Find the pressure that brings the minimum direct gap of LiCl (rock salt) to 9.48 eV within 0.04 eV. Calculations use G0W0@PBE in VASP. Before these calculations, the structures were relaxed with PBEsol. Restrict the search to 0, 2.5, 5 and 7.5 GPa, since these are the only settings at which runs can be carried out.

The first run, at 0 GPa, gives 9.08 eV.

Since the first run was already at an end of the range and came out too low, all remaining settings lie on one side. 5 GPa is next and gives 9.75 eV.

Linearly, the target would lie at about 3.0 GPa. The closest setting available is 2.5 GPa. It gives 9.46 eV.

This falls within the tolerance, which ends the search.

The table below lists every run described above, in the order in which it was carried out.

| pressure (GPa) | minimum direct gap (eV) |
|---|---|
| 0 | 9.08 |
| 5 | 9.75 |
| 2.5 | 9.46 |